## Locating the pressure at which Ni7IrSi8 (Cm) attains a target lattice parameter c

Objective: the pressure at which Ni7IrSi8 (Cm) has a lattice parameter c of 5.6949 Å, to within 0.0040 Å. Method: PW91 as implemented in SIESTA 5.4.2. Calculations are available only at the following settings: 0, 2, 4 and 6 GPa.

The first run, at 0 GPa, gives 5.7675 Å.

The result so far is too high. Given that pressure usually shortens the lattice parameters, 2 GPa is chosen next and yields 5.7366 Å.

A linear fit to the two most recent results places the target near 4.7 GPa. At 4 GPa, the nearest setting available, the result is 5.7119 Å.

The linear estimate is 5.4 GPa. The nearest setting, 6 GPa, is calculated next and gives 5.6926 Å.

The target of 5.6949 Å is thus reached within tolerance after four runs.